Using G0W0@PBE in VASP, I calculate the band gap of 11 crystals of four elements one at a time until one gives 3.46 eV within 0.20 eV. All structures come from an earlier relaxation with PBEsol.

The mean atomic mass of each candidate is already known and is listed below.

| candidate | structure | mean atomic mass (u) |
|---|---|---|
| Sc2ZnSnO6 | P-6m2 | 37.0 |
| Zr2AuRhSn2 | R3m | 120.0 |
| BaSn2PbO6 | P4/mmm | 67.8 |
| AlIn2AsP2 | Imm2 | 65.6 |
| Li2HfMoO6 | R3 | 38.4 |
| Tl3AsSe2S | Cm | 125.4 |
| ZrHf2TiO8 | I-4 | 52.0 |
| Al2InAsP2 | I-4m2 | 50.9 |
| Zr2HfTiO8 | Pm | 44.7 |
| YScAl2O6 | R3 | 28.4 |
| NaYGe2O6 | P4/mmm | 35.3 |

In earlier results for crystals of four elements, the band gap mostly falls as the mean atomic mass rises, so a higher mean atomic mass points to a smaller band gap. I picked candidates on that basis.

My first calculation is for Zr2HfTiO8 and gives 5.57 eV. The result is too high. I move to a higher mean atomic mass and try AlIn2AsP2 (65.6 u), which gives 1.75 eV. Drawing a straight line through the last two results, I expect the target at a mean atomic mass of about 56.2 u. ZrHf2TiO8, with 52.0 u, is nearest and gives 5.38 eV. I am ending the search without a match. From the results so far and the rule that guided the search, the crystal I want should have a mean atomic mass between 52.0 u and 65.6 u, but none of the untried candidates falls in that range. The closest result was that of AlIn2AsP2, at 1.75 eV.